# Screening crystals that contain phosphorus by band gap

There are 11 crystals that contain phosphorus to choose from, and the aim is a band gap of 0.595 eV, within 0.040 eV. Each candidate's band gap is computed separately at the revPBE level in GPAW. Structural relaxation had been carried out in advance with PBEsol.

For each candidate, the mean atomic mass is available beforehand, as shown below.

```
candidate          mean atomic mass (u)
Lu2BiP (R-3m)                     147.5
Al2In4SbP5 (Pm)                    65.8
Al4Sb2AsP (Pm)                     57.2
AlGa2InP2N2 (Pm)                   46.4
Ga4SbAs2P (P-42m)                  72.7
NaMnP (P4/nmm)                     36.3
Ga6SbAsP4 (Pm)                     61.6
MgRh6P4 (P-6m2)                    69.6
MgCd2AsP (P3m1)                    71.0
SiP2O7 (P6_3/m)                    20.2
LiTaP3HO10 (C2)                    27.6
```

Among crystals that contain phosphorus, a higher mean atomic mass has generally gone together with a smaller band gap in earlier results. The search makes use of this. We begin with MgCd2AsP, which gives 0.279 eV. To raise the result, a candidate with a lower mean atomic mass is needed, and Al2In4SbP5 (65.8 u) is calculated next, giving 0.419 eV. The value lies below the target, and Ga6SbAsP4, whose mean atomic mass of 61.6 u is lower, is tried next. The result is 0.611 eV. The target of 0.595 eV is matched to within the tolerance, and the search among the crystals stops here.